**Solution: tuning the density of Zn2CdHgSe4 (P3m1) through the biaxial strain in the (0001) plane**

Here I determine the biaxial strain in the (0001) plane at which Zn2CdHgSe4 (P3m1) reaches a density of 6.154 g/cm³, within 0.020 g/cm³, by calculation with PBEsol in VASP 6.6.1. The settings available to me are 0, +1, +2 and +3 %, and nothing in between.

My first calculation is at +2 %, and the result is 6.051 g/cm³. 0 % is the next setting I try, because the value is too low and stretching a crystal usually lowers its density. It yields 6.202 g/cm³. I draw a straight line through the last two results. It meets the target near +0.6 %, so I run at +1 %, the closest setting, and get 6.125 g/cm³. Since 0 % and +1 % are adjacent settings whose results straddle the target of 6.154 g/cm³, and both fall outside the tolerance, no setting succeeds. I report +1 % as the closest, with 6.125 g/cm³, and an interpolated estimate of about +0.6 %.